The task is to determine the biaxial strain in the (100) plane at which the strain normal to the plane of PbZrO3 (Amm2) reaches 1.0 %, within 0.2 %. This is addressed by calculations with PBEsol in VASP 6.6.1. Only the following settings can be evaluated: -3, -1.5, +1.5 and +3 %.

The starting point is +1.5 %. The result there is −1.1 %. At this stage the result is too low. It is known that a crystal that is stretched in a plane usually gets thinner across it. The search therefore moves to −3 %, where the value is 2.1 %. Using a linear estimate from the last two runs, the target lies at about −1.5 %. The nearest available setting, −1.5 %, gives 1.0 %. This satisfies the tolerance, and the search is concluded.

The following table records all runs described above, in chronological order.

| strain (%) | normal strain (%) |
|---|---|
| 1.5 | −1.1 |
| −3 | 2.1 |
| −1.5 | 1.0 |